Picking one of the films with (0001) faces by its electron affinity

Using PBE in CP2K, I went through 11 films with (0001) faces one at a time to find one with an electron affinity of 3.461 eV, allowing 0.100 eV.

For each candidate, the band gap from earlier calculations is shown in the table.

```
candidate,crystal structure,film,band gap (eV)
Al2O3(0001),R-3c,17.5 Å,4.9
In2O3(0001),R-3c,14.6 Å,1.0
LaI3(0001),P6_3/m,9.2 Å,2.5
La2O3(0001),P-3m1,12.1 Å,4.0
SiO2(0001),P3_221,10.9 Å,4.0
In2Rh4S9(0001),–,"8 Å, In at the surface",1.0
Te(0001),P3_221,6.0 Å,0.5
LuF3(0001),P-3c1,10.3 Å,6.8
CO2(0001),P3_121,4.6 Å,5.4
Rh4Ir2S9(0001),–,"8 Å, Ir at the surface",0.2
Rh2S3(0001),–,"8 Å, Rh at the surface",0.2
```

In earlier results for films with (0001) faces, the electron affinity was mostly smaller when the band gap was larger, which I used to pick the next candidate.

First I calculated Rh2S3(0001). Its electron affinity was 4.833 eV. Too high, so I moved to a larger band gap and tried LaI3(0001), whose band gap is 2.5 eV. The result was 3.435 eV. That matched the target of 3.461 eV within the tolerance, which made this crystal the answer.